# Finding the biaxial strain in the (0001) plane that gives Ni2Pt (P-3m1) the wanted density

At which biaxial strain in the (0001) plane does the density of Ni2Pt (P-3m1) reach 14.201 g/cm³, within 0.030 g/cm³? I ran AM05 calculations in SIESTA to find out. For this check, the available settings are -3, -2, -1 and 0 %, so the answer has to come from one of those.

First run at -3 %: 14.794 g/cm³. The value so far is too high. Since stretching a crystal usually lowers its density, the next run goes to -2 %, which gives 14.589 g/cm³. A linear estimate gives about -0.1 %. The closest available setting is 0 %, with 14.188 g/cm³. With 14.188 g/cm³ at 0 %, the target is met. The search took three runs in all.